Runs with CHGNet 0.3.0 in the chgnet package determine at which biaxial strain in the (110) plane the strain normal to the plane of YV2BiO8 (I-4m2) comes to -4.5 %, within 0.5 %. Runs can be made at -3, -1.5, +1.5 and +3 % and at no other settings.

A first run at +1.5 % gives -2.2 %.
Because a crystal that is stretched in a plane usually gets thinner across it, a value that is too high points to the next setting, +3 %. It gives -4.4 %.
The result is within tolerance, which ends the search after two runs.